Which of 9 films that contain silicon has an ionisation energy of 4.988 eV, within 0.100 eV? The ionisation energy is calculated with PBE in GPAW 26.7.0, one candidate at a time. From earlier calculations, each candidate has a known mean nearest-neighbour distance:

```
candidate	crystal structure	film	mean nearest-neighbour distance (Å)
SrAl2Si2(11-20)	P-3m1	8.4 Å	2.619
BeSiN2(110)	I-42d	10.1 Å	1.721
MgSiP2(010)	Pna2_1	8.1 Å	2.286
Li2ZnSi3(11-20)	P3m1	4.1 Å	2.436
SiGeN2O(100)	P2_1	14.5 Å	1.705
MgSiO3(10-11)	R-3	7.9 Å	1.788
HfSiO4(010)	Cmmm	16.4 Å	1.870
Si5Te2O8(001)	–	9 Å, Te at the surface	1.728
MgSiN2(100)	Pna2_1	5.3 Å	1.755
```

For films that contain silicon, a larger mean nearest-neighbour distance has mostly gone with a lower ionisation energy in earlier results. The choice is guided by that.

1. With BeSiN2(110) as the starting point, the result is 6.106 eV.
2. Above target, so the search moves to a larger mean nearest-neighbour distance: MgSiP2(010) at 2.286 Å gives 5.596 eV.
3. With the value too high, Li2ZnSi3(11-20) is tried next for its larger mean nearest-neighbour distance of 2.436 Å. Result: 3.739 eV.

After three runs, the search ends with no crystal found. The rule behind the search, together with the results obtained, places the wanted mean nearest-neighbour distance between 2.286 Å and 2.436 Å. None of the remaining untried candidates lies there. Closest: MgSiP2(010), with 5.596 eV.